**Finding the strain along [0001] under uniaxial stress at which W3MoB8 (P3m1) reaches a target volume per atom**

I looked for the strain along [0001] under uniaxial stress that brings the volume per atom of W3MoB8 (P3m1) to 9.309 Å³, within 0.008 Å³, using PBE in VASP and trying one setting after another. I should add that I can only run the calculations at -1.6, -0.8, 0, +0.8 and +1.6 % and at nothing in between.

The first run, at 0 %, gave 9.238 Å³. The value so far was too low, and since stretching a crystal usually gives it more volume, the next setting had to lie on the side that corrects this. I chose +0.8 %, which gave 9.277 Å³. A linear estimate from the last two runs gives roughly +1.46 %, and since +1.6 % is the nearest available setting, I ran that and obtained 9.315 Å³. Since this lies within the tolerance, the search was complete after three runs.